# Screening crystals that contain tin by transverse speed of sound

I looked for one of 10 crystals that contain tin with a transverse speed of sound of 2.19 km/s within 0.07 km/s, calculating the candidates one by one with PET-MAD-S 1.6 in UPET 0.3.1. The candidates' volumes per atom, from calculations done earlier, are set out in this table:

| candidate | structure | volume per atom (Å³) |
|---|---|---|
| HfSn5C6 | P31m | 16.061 |
| Li8SnO6 | P6_3cm | 9.862 |
| Sn4TeSe2S5 | Cm | 25.661 |
| GeSnO4 | Cmmm | 10.684 |
| SnPb5TeSe5 | P3m1 | 30.164 |
| HfSnC2 | Cm | 15.886 |
| Sn3N4 | P6_3/m | 16.752 |
| GeSn | Pmma | 29.105 |
| SiGe3Sn2 | Cm | 26.290 |
| SiSn | zinc blende | 27.393 |

For crystals that contain tin, previous results suggest that where the volume per atom is larger, the transverse speed of sound is mostly lower. I let that guide the search.

For SiSn, the first candidate, the transverse speed of sound came out as 2.48 km/s. Too high, so I moved to a crystal with a larger volume per atom, namely SnPb5TeSe5 (30.164 Å³), which gave 1.70 km/s. A linear estimate from the last two points suggests a volume per atom of roughly 28.423 Å³. The closest remaining candidate is GeSn at 29.105 Å³, which gave 2.15 km/s. This crystal fits the target, so no further candidates needed checking.